We seek the strain along [010] under uniaxial stress at which the mean nearest-neighbour distance of Cu2AgGe (Pm) reaches 2.587 Å within 0.001 Å, using calculations with PBE in VASP. Calculations are available only at -4.5, -3, -1.5 and 0 %.

The calculation at -3 % comes first and gives 2.595 Å. The current value is too high, and stretching a crystal usually moves its atoms apart. Accordingly, -4.5 % is tried next and yields 2.586 Å. This is within tolerance of the target, and the search ends.